Which of 10 crystals of space group P-4m2 has a bulk modulus of 203.72 GPa, within 5.00 GPa? To answer this, the bulk modulus is computed for each candidate in turn, with r2SCAN in the unnamed plane-wave code.

The table below lists the volume per atom of each candidate as obtained in earlier calculations.

```
candidate  volume per atom (Å³)
GaInAsP                   24.18
Nb5VNi2                   15.68
GaInP2                    22.90
ZnSiP2                    18.86
GaInAs2                   25.53
Th2AsPTe2                 27.15
ScAlN2                    12.36
GaInN2                    13.37
In2AsN                    21.15
TaSiC2                    12.34
```

Earlier results for crystals of space group P-4m2 show that a larger volume per atom mostly goes with a lower bulk modulus. This tendency guided the choice of candidates.

For the first candidate, GaInAsP, the bulk modulus comes out as 70.21 GPa. This result is too low, so a crystal with a smaller volume per atom is taken next: ScAlN2, with 12.36 Å³. It gives 173.57 GPa. To raise the result, a candidate with a smaller volume per atom is selected: TaSiC2 (12.34 Å³), giving 204.88 GPa. This crystal is therefore the one sought.